At which biaxial strain in the (0001) plane does the minimum direct gap of GaN (wurtzite) come to 1.67 eV, within 0.02 eV? Calculations with AM05, run in SIESTA, are used to answer this. The available settings are limited to -2, -1, 0, +1 and +2 %.

At 0 %, the first result is 1.92 eV. This is too high. With one run, the direction is not yet known, so a second run is made at +1 %, giving 1.81 eV. The last two runs, joined by a straight line, point to about +2.3 %. At +2 %, the nearest available, 1.67 eV is obtained. With this, the target of 1.67 eV is matched within the tolerance. The search ends here.